Among 8 crystals that contain niobium, the one with an elastic constant C33 of 364.31 GPa, within 10.00 GPa, is sought. The elastic constant C33 is calculated for one candidate at a time with PET-OMat-S in UPET.

Values of formation energy from earlier calculations are given below for all candidates.

```
candidate  structure  formation energy (eV/atom)
NbV4C5        I4/mmm                       -0.43
NbCo2Mo         P4mm                        0.06
ZrNbSiB          R3m                       -0.50
NbCo2Ru       P4/mmm                       -0.13
Nb4VN5         P-6m2                       -1.12
NbB2          P6/mmm                       -0.69
LuNbC2          R-3m                       -0.55
Nb2SiC          R-3m                       -0.41
```

For crystals that contain niobium, a higher formation energy has been found in earlier results to go mostly with a lower elastic constant C33, and the selection was guided accordingly.

The search is started with Nb2SiC, which gives 207.40 GPa. A crystal with a lower formation energy is required because the result lies below the target. NbB2, with a formation energy of -0.69 eV/atom, is calculated next and gives 407.50 GPa. Based on a straight line through the last two values, the target lies at a formation energy of approximately -0.63 eV/atom. The closest candidate not yet calculated is LuNbC2, at -0.55 eV/atom, and its result is 371.17 GPa. As this value lies within the tolerance of the target, the search among the crystals was concluded with this candidate.